### Which biaxial strain in the (001) plane brings the mean nearest-neighbour distance of LiLaPbP2 (Pmmm) to its target value

At what biaxial strain in the (001) plane does the mean nearest-neighbour distance of LiLaPbP2 (Pmmm) come to 2.712 Å, within 0.001 Å? To answer this, we ran calculations with PET-OMat-S in UPET at a sequence of settings. Only the settings -2.25, -1.5, -0.75 and 0 % were available for runs, and no values between them have been computed.

Our starting point was 0 %, where the calculation gave 2.726 Å. The value obtained so far was too high, and since stretching a crystal usually moves its atoms apart, the search moved to -1.5 %, which gave 2.712 Å. This lies within the tolerance, so the search ended here after two runs.